Runs at different values of the volume per atom were performed with RPBE in VASP in order to bring the pressure of Sb (Pm-3m) to 4.3 GPa, within 0.6 GPa. Runs are possible at 26.981, 28.208, 29.434, 31.554, 31.887 and 34.34 Å³ only, and no other settings were considered.

Starting at 31.887 Å³, the calculation yields -1.4 GPa. It is known that a smaller volume means a higher pressure. With the value so far too low, 28.208 Å³ was therefore calculated next, giving 5.6 GPa.

A linear estimate from the last two runs places the target at about 28.89 Å³. The calculation is therefore performed at 29.434 Å³, the closest available setting, and yields 2.8 GPa. The search was ended without a match. Although 4.3 GPa lies between the results of 28.208 Å³ and 29.434 Å³, adjacent in the set of available settings, both deviate by more than the tolerance. The nearest value, 5.6 GPa, was obtained with 28.208 Å³, and interpolation places the target at about 28.78 Å³.

In the following table, every run described above is reported in the order of execution.

| volume per atom (Å³) | pressure (GPa) |
|---|---|
| 31.887 | -1.4 |
| 28.208 | 5.6 |
| 29.434 | 2.8 |